### Selecting from crystals that contain gallium by effective electron mass

We search 13 crystals that contain gallium for one with an effective electron mass of 0.19 mₑ to within 0.02 mₑ. Candidates are calculated one after another using PBEsol in CP2K 2026.2. As a starting point, the table below gives the band gap of each candidate, taken from earlier calculations.

```
candidate,structure,band gap (eV)
GaIn3P4,Amm2,0.430
AlGaS3,R-3,1.445
AlGa5P6,Cm,1.356
Ga4InP5,R3m,0.935
YAlGa2N4,P-42m,1.367
Y3GaO6,R3,4.168
ScAl2GaN4,P2/m,1.507
ScAl2GaO6,P-3m1,3.319
GaF3,R-3c,4.727
Al2Ga2InAs5,R3m,0.304
Al3Ga3As5N,P31m,0.545
Ba2ScGaO4F2,I4/mmm,3.132
ScGa2InS6,P-3m1,0.443
```

Earlier results for crystals that contain gallium show that those with a larger band gap mostly have a larger effective electron mass. This tendency guides the choice among the candidates.

Starting with ScAl2GaO6, we obtain an effective electron mass of 0.43 mₑ.

The result lies above the target. Moving to a smaller band gap, we calculate Ga4InP5 (band gap 0.935 eV) and find 0.10 mₑ.

The last two results define a straight line that reaches the target at a band gap of about 1.585 eV. The nearest candidate still available is ScAl2GaN4, with 1.507 eV, and its result is 0.30 mₑ.

A linear estimate from the last two results places the target near a band gap of 1.192 eV. The closest remaining candidate is AlGa5P6 (1.356 eV), which yields 0.19 mₑ.

No further crystals need to be examined, since this one meets the target within the tolerance.